Goal for Al2O3 (R3m): find the share of Al replaced by Ga at which its lattice parameter a reaches 3.14 Å, within 0.01 Å. We calculate this with MACE-MPA-0+D3(BJ) in MACE. The available settings are limited to 0, 25, 50, 75 and 100 %, and the answer must be sought among these.

Run 1 at 0 % gives 3.02 Å. Since the first run already used an extreme setting and its value was too low, the search can only move one way. 50 % is next and gives 3.09 Å.

The linear estimate says about 86 %. We ran the nearest available setting, 75 %, and got 3.14 Å. This falls within the tolerance of the target, and the search ends after three runs.